## A search among films with (11-20) faces that contain antimony for a given ionisation energy

The goal is an ionisation energy of 4.62 eV, within 0.03 eV, among 10 films with (11-20) faces that contain antimony. The candidates are calculated one by one with PBE in VASP. Below is the mean nearest-neighbour distance of every candidate as obtained in earlier calculations.

```
candidate           crystal structure    film  mean nearest-neighbour distance (Å)
Al2In3SbAs4(11-20)                R3m   8.6 Å                                2.576
AlInBiSb(11-20)                   R3m   9.2 Å                                2.757
AlGaIn2Sb4(11-20)                 R3m  11.4 Å                                2.746
LaYSb2(11-20)                    R-3m   4.5 Å                                3.009
Al5SbAs3P(11-20)                  R3m   4.1 Å                                2.413
AlB2SbP2(11-20)                  P3m1   7.2 Å                                2.056
Al5Sb2P3(11-20)                   R3m   8.2 Å                                2.420
GaInSbAs(11-20)                   R3m   8.8 Å                                2.606
CaZn2Sb2(11-20)                 P-3m1   4.5 Å                                2.760
Al4Sb2AsP(11-20)                  R3m   8.4 Å                                2.504
```

Since earlier results for films with (11-20) faces that contain antimony show that those with a larger mean nearest-neighbour distance mostly have a lower ionisation energy, we let the mean nearest-neighbour distance guide which candidate comes next.

Starting with GaInSbAs(11-20), the ionisation energy is 4.73 eV.

That is too high, so a crystal with a larger mean nearest-neighbour distance is next: AlGaIn2Sb4(11-20), whose mean nearest-neighbour distance is 2.746 Å. It gives 4.60 eV.

This is the crystal we were looking for, so the search ends here, after two runs.